The in-plane stress of SiC (wurtzite) should reach 2.9 GPa, within 0.6 GPa. The biaxial strain in the (0001) plane needed for this is found by PET-OMat-S+D3(BJ) calculations in UPET. Results can be obtained for -1, -0.5, +0.5 and +1 %, but not for intermediate or other settings.

At +1 %, the first run yields 5.8 GPa. Because more stretching needs more tensile stress, a value that is too high points to the next setting, -0.5 %. It gives -3.2 GPa. A straight line through the two latest results meets the target near +0.52 %, so +0.5 % is run next. It gives 3.0 GPa. This satisfies the target within tolerance, and the search ends.